This part of the work searches over biaxial strain in the (0001) plane for GaInSeS (P-6m2) until its in-plane stress matches -1.47 GPa to within 0.10 GPa, using PBE+D3(BJ) calculations in the unnamed code. Runs are only possible at -1.5, -0.75, +0.75 and +1.5 %.

Starting from -0.75 %, we get -0.74 GPa. Our current value is too high, and more stretching needs more tensile stress. That tells us which side to search, so the next setting was -1.5 %, giving -1.53 GPa. That is within the tolerance, so the search ends here after two runs.